Picking out a crystal of wanted effective electron mass from crystals that contain indium

The goal is an effective electron mass of 0.21 mₑ, within 0.01 mₑ, among 9 crystals that contain indium. Each candidate is calculated in turn, using TASK in VASP 6.6.1. Before these calculations, the crystal structures were relaxed with HSE06.

Below, each candidate is listed with its band gap from earlier calculations.

| candidate | structure | band gap (eV) |
|---|---|---|
| CaInAgSe3 | Cm | 1.462 |
| In2Ag2TeSe3 | C2 | 1.025 |
| YAlIn2N4 | Cmmm | 1.369 |
| InAsO3 | R3m | 4.183 |
| ScAlIn2N4 | Cmmm | 2.062 |
| YScAlInN4 | P2/m | 2.357 |
| YSc2InN4 | P2/m | 1.703 |
| MgInAgSe3 | Cm | 1.391 |
| InBN2 | R3m | 1.639 |

Guiding the search is a trend seen earlier in crystals that contain indium, whose members with a larger band gap mostly show a larger effective electron mass. First up is YAlIn2N4: 0.16 mₑ. Below target, so we choose a larger band gap. YSc2InN4 (1.703 eV) gives 0.36 mₑ. The linear estimate from the last two results is a band gap of about 1.452 eV. CaInAgSe3, with 1.462 eV, is nearest among those left and gives 0.29 mₑ. The value lies above the target. Next is MgInAgSe3, whose band gap of 1.391 eV is smaller, and it gives 0.21 mₑ. The search is therefore over: this crystal meets 0.21 mₑ.